**Finding the biaxial strain in its plane at which Sb2Te2Se (single layer) reaches a set mean nearest-neighbour distance**

This search looks for the biaxial strain in its plane at which the mean nearest-neighbour distance of Sb2Te2Se (single layer) equals 2.955 Å within 0.001 Å. Each run is a PET-MAD-S 1.6+D3(BJ) calculation in UPET 0.3.1. The workflow only runs at a fixed set of settings, so I can choose among 0, +0.5, +1 and +2 % and no other values.

Starting at 0 %, I get 2.945 Å. At this point the result was too low. It is known that stretching a crystal usually moves its atoms apart, so the next run used +1 % and gave 2.954 Å. That is within the tolerance, so the search stops here.